We want the pressure that brings the lattice parameter a of YbPd2Pb2 (I4/mmm) to 4.919 Å, with a tolerance of 0.004 Å. To find it, we run calculations with PBEsol in VASP 6.6.1 at several settings. For this exercise, a calculation can be done at 0, 1.5, 3 and 4.5 GPa, but not in between or beyond these values.

As a starting point we take 3 GPa, which gives 4.861 Å.

The current value is too low, and pressure usually shortens the lattice parameters. Both together point to 0 GPa as the next setting. Running it gives 4.919 Å.

That is within the tolerance of the target, so no further runs are needed.